## Finding a crystal with a set maximum zone-centre phonon frequency without LO shift among crystals that contain manganese

Which of 9 crystals that contain manganese reaches a maximum zone-centre phonon frequency without LO shift of 209.7 cm⁻¹, within 7.0 cm⁻¹? We answer this with PET-OMat-S in UPET, calculating one candidate at a time.

We already know the mean atomic mass of every candidate, as the following table shows.

```
candidate    structure  mean atomic mass (u)
MnCo4Ni3         P-4m2                 58.34
MnRh         CsCl type                 78.92
MnFeNiPd          Ama2                 68.97
Mn2ZnCd         P4/mmm                 71.92
Mn3Co3AsP2         P-6                 53.16
Mn3Ga2InNi6      P-3m1                 64.27
Mn3Ni2Pd          P2/m                 64.77
Ba3Mn4PbO12      P-3m1                 51.55
MnCo6            P-3m1                 58.36
```

The search draws on a trend from earlier results: crystals that contain manganese with a higher mean atomic mass mostly have a lower maximum zone-centre phonon frequency without LO shift.

We start with MnFeNiPd, whose maximum zone-centre phonon frequency without LO shift comes out as 263.6 cm⁻¹. That is too high, so the next candidate has a higher mean atomic mass: Mn2ZnCd, at 71.92 u. It gives 213.8 cm⁻¹. This is the crystal the search looks for, so the search stops.